This search uses PBE in CP2K to find the pressure at which TiMo (R-3m) reaches a lattice parameter a of 3.0337 Å within 0.0020 Å. The available settings are 0, 1.5, 3 and 6 GPa. Any answer therefore has to be one of these values.

The first run, at 0 GPa, gives 3.0430 Å. The result so far is too high. Since pressure usually shortens the lattice parameters, the next setting should lie on the side that corrects this, so we ran 1.5 GPa, which gave 3.0334 Å. The value is within the tolerance, which completes the search after two runs.